## Finding a given maximum atomic spin moment among crystals of space group Pmmm

The maximum atomic spin moment of 12 crystals of space group Pmmm is calculated one by one with PW91 (SIESTA) until one reaches 1.76 μB within 0.05 μB. Before the runs, all structures had been relaxed with PBEsol.

From earlier calculations, density of states near the Fermi level is already available for each candidate:

| candidate | DOS within 0.2 eV of the Fermi level (states/eV per atom) |
|---|---|
| Fe2CoNi4Pt | 0.585 |
| CoNiPt2 | 1.116 |
| Co3Ag | 1.087 |
| Fe2CoNi4Pd | 0.601 |
| FeCoNiPd | 0.716 |
| Fe2CoNi | 0.927 |
| MnFeCoNi | 1.323 |
| FeCoNiPt | 0.682 |
| MnFe2CoNi4 | 0.694 |
| Fe2PdPt | 0.639 |
| Fe2CoPt | 0.989 |
| Co3Pd | 0.989 |

Guide for the search: in earlier results for crystals of space group Pmmm, maximum atomic spin moment mostly falls as density of states near the Fermi level rises, a higher density of states near the Fermi level going with a smaller maximum atomic spin moment.

1. Began with Co3Ag, which gives 1.70 μB.
2. Below target, so lower density of states near the Fermi level next: Co3Pd, density of states near the Fermi level 0.989 states/eV per atom, gives 1.79 μB.

This crystal fits. No further candidates checked.